A volume per atom of 8.50 Å³, within 0.40 Å³, is the target for a search among 12 crystals that contain scandium. Each candidate is calculated in turn with PBEsol in VASP. The mean atomic mass is already known for each candidate and is listed below.

| candidate | mean atomic mass (u) |
|---|---|
| Sc2CO (R-3m) | 29 |
| ScInB4N6 (P3m1) | 24 |
| ScAlBi2O6 (P-6m2) | 59 |
| ScInCu2S4 (P222_1) | 52 |
| Sc4Al3N7 (Cm) | 26 |
| Y2Sc2GaInN6 (C2) | 45 |
| ScAlGa3InN6 (R3) | 40 |
| YScTi2O6 (P-3m1) | 33 |
| LaScTa2O8 (I-4) | 56 |
| MgSc2O4 (spinel) | 25 |
| Ba2ScNbO6 (Pmm2) | 51 |
| ScInTe2Se (P2/m) | 99 |

For crystals that contain scandium, earlier results indicate that the volume per atom is mostly larger where the mean atomic mass is higher. Candidates are chosen accordingly.

1. Calculation of the first candidate, LaScTa2O8, yields 12.23 Å³.
2. With the result too high, ScAlGa3InN6 is calculated next, as its mean atomic mass of 40 u is lower. The value obtained is 12.27 Å³.
3. The value obtained for ScAlGa3InN6 moved in the wrong direction, so the mean atomic mass alone does not decide the outcome. Further candidates are calculated. As the last value lies above the target, ScInB4N6, with a lower mean atomic mass of 24 u, follows. It yields 8.48 Å³.

This is the crystal that was looked for. The search is concluded after three runs.